### Finding a crystal with the wanted band gap among crystals that contain nitrogen

This page records a search among 15 crystals that contain nitrogen for a band gap of 2.3 eV (tolerance 0.1 eV). Calculations were done one by one with r2SCAN in the unnamed code. The crystal structures were relaxed with PBE before these calculations.

The table below lists the mean atomic mass of each candidate, which was already known.

| candidate | mean atomic mass (u) |
|---|---|
| Sc2Ni2I3N3 (P-6m2) | 63.00 |
| Hf3TiCN3 (R3m) | 79.67 |
| Hf3Ge3N8 (P-6) | 61.82 |
| AlGa2In3N6 (Cm) | 49.58 |
| Zr2Pb2I3N3 (Pmm2) | 101.96 |
| Ge3Sn3N8 (R3) | 49.01 |
| AlGaIn5N7 (R3m) | 54.92 |
| AlGa5N6 (Cm) | 38.30 |
| ZrHf5N6 (P-62m) | 88.98 |
| TiWCN (P3m1) | 64.43 |
| ScAlGaInN4 (Pm) | 39.06 |
| Hf3GeSn2N8 (Pm) | 68.40 |
| Zn2Co6BN (P4/mmm) | 50.92 |
| Sc2Al3BN6 (Cm) | 22.14 |
| Al2Ga3In3N8 (Cm) | 44.98 |

The choice follows a trend seen earlier among crystals that contain nitrogen, where a higher mean atomic mass mostly goes with a smaller band gap.

I started with Ge3Sn3N8, which gives 0.8 eV. Too low. I moved to AlGa5N6, whose mean atomic mass is lower at 38.30 u, and got 2.5 eV. The linear estimate from the last two points gives a mean atomic mass of about 39.56 u. Of the remaining crystals, ScAlGaInN4 comes closest at 39.06 u, with 2.3 eV. This is the crystal I was looking for, so the search ends here.